# Zn5Te3S2 (R3m): strain along [1-100] under uniaxial stress required for a specified minimum direct gap

This search looks for the strain along [1-100] under uniaxial stress that brings the minimum direct gap of Zn5Te3S2 (R3m) to 0.215 eV, to within 0.006 eV, using PBEsol calculations in the unnamed plane-wave code. Calculations can be performed at -2.25, -1.5, -0.75 and 0 % only.

Starting at −0.75 %, the run returns 0.256 eV. With one result too high and no direction known, the next run goes to 0 %. It gives 0.298 eV. From the last two runs, a linear estimate places the target at about −1.48 %. At −1.5 %, the nearest setting available, the result is 0.214 eV. This is within the tolerance of the target, and the search ends after three runs.